### Locating the biaxial strain in its plane at which Sb6Te8S (single layer) attains a given mean nearest-neighbour distance

At which biaxial strain in its plane does the mean nearest-neighbour distance of Sb6Te8S (single layer) come to 3.022 Å, to within 0.001 Å? This question is addressed through AM05 calculations carried out in SIESTA. It should be noted that results can be obtained only at 0, +0.8, +1.6 and +2.4 %.

The initial run was made at 0 % and produced 3.004 Å.

Because stretching a crystal usually moves its atoms apart, a value that is too low indicates which side of the range to pursue. The run at +1.6 % was chosen on that basis and yields 3.022 Å. The result is within the tolerance, so no further runs are required.